Finding the biaxial strain in the (0001) plane that gives Zn2Hg3Te4Se (R3m) the volume per atom we want

Our goal here is a volume per atom of 29.81 Å³ for Zn2Hg3Te4Se (R3m), within 0.03 Å³. We vary the biaxial strain in the (0001) plane and calculate each setting with Stillinger-Weber in LAMMPS. We can only run calculations at -1.5, -1, -0.5 and 0 %, so those are the settings we have to work with.

We start at 0 % and get 30.15 Å³. Right now we are too high. Here the physics helps: stretching a crystal usually gives it more volume. That points us to −0.5 %, which gives 29.99 Å³.

If we draw a straight line through the last two points, it reaches the target near −1.06 %. We run the closest available setting, −1 %, and get 29.82 Å³. Close enough: the result sits within the tolerance, so the search ends here.